This section seeks the pressure at which GaAl3N4 (P-4m2) attains a lattice parameter c of 8.747 Å, to within 0.010 Å, using PBEsol as implemented in SIESTA. Calculations are available only at 0, 5, 10, 15 and 20 GPa, so the answer can be given only in terms of these settings.

Starting at 0 GPa, the first run returns 8.819 Å. The present value is too high. Given that pressure usually shortens the lattice parameters, the appropriate step is towards 10 GPa, and the run at that setting returned 8.681 Å. The last two runs, joined by a straight line, suggest that the target lies at about 5.2 GPa. The next run therefore uses 5 GPa, the nearest setting available, and gives 8.746 Å. No further calculation is required, as this result already lies within the tolerance.

All of the calculations mentioned in this section are gathered in the following table, which preserves the order in which they were made.

| pressure (GPa) | c (Å) |
|---|---|
| 0 | 8.819 |
| 10 | 8.681 |
| 5 | 8.746 |